**Matching a wanted Young's modulus among crystals that contain sodium**

Goal: find which of 10 crystals that contain sodium has a Young's modulus of 57.72 GPa, within 4.00 GPa. Candidates are calculated one at a time with SevenNet-l3i5 in SevenNet.

Earlier calculations give the following formation energy for the candidates:

```
candidate      structure  formation energy (eV/atom)
BaNaZrTaO6         F-43m                      -2.932
NaAuO             P4/mmm                      -0.708
NaLaTiO4            I4mm                      -2.959
NaLiY2Se4             Cm                      -1.675
NaEuTl2           P4/mmm                      -0.268
Na4SiGeSO5            Cm                      -1.814
NaLiY2Te4             Cm                      -1.294
NaSb3H2O9            P-1                      -1.239
Ba6Na2BiSbO12        R-3                      -2.180
NaLiY2S4              Cm                      -1.830
```

In earlier results for crystals that contain sodium, the Young's modulus is mostly lower where the formation energy is higher. This is used to pick candidates.

The first candidate is NaLaTiO4, with a Young's modulus of 147.33 GPa. Too high. We move to a higher formation energy and take Na4SiGeSO5 (-1.814 eV/atom), which gives 55.88 GPa. This is the crystal that was looked for, and the search ends.